The task is to find, among 11 crystals of three elements, a crystal whose minimum direct gap is 2.253 eV to within 0.100 eV. The minimum direct gap is computed with HSE06 in VASP 6.6.1, one crystal after another. The structures used here were not relaxed with the same method: they had been relaxed with LDA beforehand. The table lists the mean atomic mass of the candidates, which is known in advance.

| candidate | mean atomic mass (u) |
|---|---|
| Hg4SeS3 (P3m1) | 122 |
| ScGaN2 (Cm) | 36 |
| Si2CO6 (C222) | 18 |
| GaInN2 (P3m1) | 53 |
| AlBAs2 (R3m) | 47 |
| K2PdC2 (P-3m1) | 42 |
| GaCuO2 (P6_3/mmc) | 41 |
| GaInN2 (P-4m2) | 53 |
| K2SnCl6 (Fm-3m) | 46 |
| HfTiO4 (Pc) | 48 |
| Hf5GeN8 (I-4) | 77 |

Among crystals of three elements, a higher mean atomic mass has so far mostly gone with a smaller minimum direct gap. This guides the choice of the next candidate.

Our first candidate, AlBAs2, gives 1.469 eV. The result is below target, so ScGaN2, with a lower mean atomic mass of 36 u, is next. It gives 3.283 eV. Drawing a straight line through the last two results, we expect the target at a mean atomic mass of roughly 42 u. We take K2PdC2 (42 u) and obtain 2.285 eV. This is the crystal that meets the target of 2.253 eV, so the search is complete.